Using PBEsol in VASP, we look for the share of Ga replaced by Al that brings the entropy at 298 K of GaAs (zinc blende) to 29.63 J/(K·mol of atoms), allowing a tolerance of 0.30 J/(K·mol of atoms). It should be kept in mind that the calculations were restricted to 0, 25, 50, 75 and 100 %.

At 75 %, the initial run returns 29.04 J/(K·mol of atoms). The value is too low, but with only one point the direction is unclear. A run at 100 % gives 27.66 J/(K·mol of atoms). Since the value moved in the wrong direction, we turn to 50 %, on the opposite side, which gives 30.39 J/(K·mol of atoms). Between the adjacent settings 50 % and 75 %, the results enclose the target of 29.63 J/(K·mol of atoms), but each lies outside the tolerance, so no setting qualifies. The closest result, 29.04 J/(K·mol of atoms), comes from 75 %. A linear estimate puts the crossing at about 64 %.